# Adjusting the biaxial strain in the (0001) plane to reach a wanted minimum direct gap in Al4GaAs4P (R3m)

Problem: at which biaxial strain in the (0001) plane does the minimum direct gap of Al4GaAs4P (R3m) reach 1.010 eV, within 0.020 eV? We answer this with calculations using PBE in the unnamed plane-wave code. Only the settings -2, -1, 0, +1 and +2 % are available for the calculations.

The first run is at 0 %. It gives 1.257 eV. The value exceeds the target. We do not yet know the direction of change, so a second run is made at +2 %. The result is 0.997 eV. The result agrees with the target 1.010 eV within the tolerance. We stop after two runs.